Matching a desired work function within a set of films that contain mercury

The question here is which of 9 films that contain mercury has a work function of 3.35 eV, within 0.06 eV. The work function is calculated with PBEsol in Quantum ESPRESSO, one candidate at a time. The following table gives the mean nearest-neighbour distance of the candidates, as found in earlier calculations.

\begin{tabular}{lrrr}
\hline
candidate & crystal structure & film & mean nearest-neighbour distance (Å) \\
\hline
Ca3AgHg(100) & – & 8 Å, Ag at the surface & 3.0007 \\
ZnBeHg2(001) & P2\_1 & 18.8 Å & 2.3870 \\
CaHg(110) & CsCl type & 10.5 Å & 3.1646 \\
HgTe(10-10) & P3\_221 & 9.1 Å & 2.7696 \\
MgHgS2(110) & P4/mmm & 10.7 Å & 2.6123 \\
HgRu2Si(110) & P4/mmm & 4.1 Å & 2.5346 \\
Zn2Hg3(101) & – & 12 Å, Zn at the surface & 2.9108 \\
Nb3Hg2(001) & – & 8 Å, Hg at the surface & 2.8589 \\
In2Hg(100) & I4/mmm & 6.8 Å & 3.0438 \\
\hline
\end{tabular}

The choice is guided by a trend seen in earlier results for films that contain mercury: a larger mean nearest-neighbour distance mostly comes with a smaller work function.

Starting with Nb3Hg2(001), we obtain 4.65 eV.

Being above the target, this points to a larger mean nearest-neighbour distance, so we try CaHg(110) at 3.1646 Å. It yields 3.27 eV.

That falls short, so a crystal with a smaller mean nearest-neighbour distance is next. For In2Hg(100), with a mean nearest-neighbour distance of 3.0438 Å, we find 4.20 eV.

Here the search comes to an end without success. According to the guiding rule and the values computed so far, the wanted crystal should have a mean nearest-neighbour distance from 3.0438 Å to 3.1646 Å, but no untried candidate lies in that range. The nearest result was that of CaHg(110), 3.27 eV.